### Tuning the Fermi velocity of HfMoCN (P3m1) through the biaxial strain in the (0001) plane

Target: a Fermi velocity of 3.703 ×10⁵ m/s for HfMoCN (P3m1), within 0.008 ×10⁵ m/s. The biaxial strain in the (0001) plane is varied in PBEsol runs with GPAW. Runs are possible only at -3, -2, -1 and 0 %.

First run at 0 %: 3.546 ×10⁵ m/s. The opening run took the outermost setting and fell short of the target. This leaves a single direction open. Moving to -2 % gives 3.634 ×10⁵ m/s. The linear estimate from the last two runs is about -3.6 %, so the next run is at -3 %, the nearest setting: 3.703 ×10⁵ m/s. The result is within tolerance, which ends the search after three runs.